Determination of the biaxial strain in the (010) plane required for a given volume per atom of Fe7Pt (Cmmm)

Calculations with PET-OMat-S, carried out in UPET, are used to find the biaxial strain in the (010) plane at which Fe7Pt (Cmmm) has a volume per atom of 12.18 Å³, to within 0.03 Å³. At settings other than -2, -1, 0, +1 and +2 %, no runs could be done.

At 0 %, the first calculation yields 12.35 Å³.

The current result is too high, and stretching a crystal usually gives it more volume. This fixes the side on which the next setting is chosen. At -1 % the calculation gives 12.19 Å³.

With this value the tolerance is met, and the search is complete.